## Target maximum zone-centre phonon frequency without LO shift in crystals of three elements: candidate search

Target: a maximum zone-centre phonon frequency without LO shift of 147.54 cm⁻¹, within 30.00 cm⁻¹, among 11 crystals of three elements. Candidates are calculated one at a time with SevenNet-l3i5+D3(BJ) in SevenNet.

Candidates, with mean atomic mass as already known:

```
candidate     structure  mean atomic mass (u)
InCuO2             R-3m                  52.6
YGaN2              C2/m                  46.7
NbRhPb     half-Heusler                 134.3
Cs3CdCl5         I4/mcm                  76.5
GdScF6            P-3m1                  39.5
Si5PbN8            R-3m                  32.8
LiScO2             R-3m                  21.0
Li3AgH4            R-3m                  16.6
Cd2AsI              R3m                 106.7
Zn2PBr             P3m1                  60.4
Al5As3P2            R3m                  42.2
```

The choice relies on earlier results for crystals of three elements: where the mean atomic mass is higher, the maximum zone-centre phonon frequency without LO shift is mostly lower.

The first candidate is Cs3CdCl5, with a maximum zone-centre phonon frequency without LO shift of 267.17 cm⁻¹. Above target. Cd2AsI, whose mean atomic mass is higher at 106.7 u, gives 199.89 cm⁻¹. Linear estimate: target at mean atomic mass ≈ 130.2 u. The closest remaining candidate, NbRhPb at 134.3 u, gives 158.96 cm⁻¹. With a target of 147.54 cm⁻¹, this crystal meets the criterion, and no further crystals are needed.